Our task is to find, among 12 crystals that contain aluminium, a crystal whose transverse speed of sound is 5.5 km/s, within 0.1 km/s. We use PBEsol in Quantum ESPRESSO and calculate one candidate after another. Each candidate's mean nearest-neighbour distance is known from earlier calculations, as shown in this table:

```
candidate	mean nearest-neighbour distance (Å)
AlBPN (R3m)	1.77
AlIn3P4 (P-43m)	2.44
AlPd (CsCl type)	2.64
MgZnAl4O8 (F-43m)	1.92
Al2Se3 (R-3c)	2.52
AlH3 (R-3c)	1.72
Al2CoCu (Heusler)	2.50
AlB2AsP2 (P3m1)	2.07
ZnAl2O4 (spinel)	1.92
La3AlP (Pm-3m)	2.98
Ta2AlRhO8 (Imm2)	1.93
HgAl2Se4 (I-4)	2.44
```

For crystals that contain aluminium, a larger mean nearest-neighbour distance mostly goes with a lower transverse speed of sound, as earlier results show. That helps us decide which candidate to try.

Our first candidate, HgAl2Se4, gives 1.9 km/s. To bring the value up, we go to a crystal with a smaller mean nearest-neighbour distance: AlH3, at 1.72 Å. This gives 5.5 km/s. We have found our crystal, so the search is finished.